# A crystal with a set shear modulus, sought among crystals of space group Imm2 that contain nitrogen

The 8 candidates are crystals of space group Imm2 that contain nitrogen, and the aim is a shear modulus of 216.63 GPa within 6.00 GPa. Calculations use PBEsol in the unnamed code, one candidate per run.

Values of formation energy from earlier calculations are given for each candidate in the table below.

\begin{tabular}{lr}
\hline
candidate & formation energy (eV/atom) \\
\hline
AlGa2AsN2 & -0.4425 \\
TaNb3N4 & -1.3051 \\
ZrHfTiN3 & -1.8756 \\
Ga2InN3 & -0.3580 \\
Al5AsP3N & -0.5677 \\
TaNbN2 & -1.3059 \\
ZrHf2CN2 & -1.6429 \\
ScGa2N3 & -0.8979 \\
\hline
\end{tabular}

Previous results for crystals of space group Imm2 that contain nitrogen indicate that a higher formation energy mostly comes with a lower shear modulus. Candidates were chosen with this in mind. Ga2InN3 is calculated first. Its shear modulus comes out as 83.66 GPa. Below target, so the next candidate has a lower formation energy: TaNbN2 at -1.3059 eV/atom, giving 259.72 GPa. A straight line through the last two points meets the target at a formation energy of about -1.0739 eV/atom. ScGa2N3 is taken as nearest, at -0.8979 eV/atom, and gives 62.82 GPa. A straight line through the last two results puts the target at a formation energy of about -1.2166 eV/atom. Of those left, TaNb3N4 comes nearest (-1.3051 eV/atom) and gives 215.29 GPa. With this, a crystal matching the target of 216.63 GPa is identified. The search ends here.